Sought: the pressure at which the lattice parameter a of ZnO (wurtzite) reaches 3.1929 Å, within 0.0040 Å. This is answered by calculations with Tersoff in LAMMPS 22 Jul 2025. Runs are restricted to the settings 0, 4, 8 and 12 GPa.

A first run at 0 GPa gives 3.2189 Å. The value so far is too high. Since pressure usually shortens the lattice parameters, 8 GPa was run next. It gave 3.1664 Å. A linear estimate from the last two runs puts the target near 4.0 GPa. The closest setting available is 4 GPa, which gives 3.1912 Å. This is close enough to the target. The search was completed in three runs.

All runs described above are listed below in the order in which they were made.

| pressure (GPa) | a (Å) |
|---|---|
| 0 | 3.2189 |
| 8 | 3.1664 |
| 4 | 3.1912 |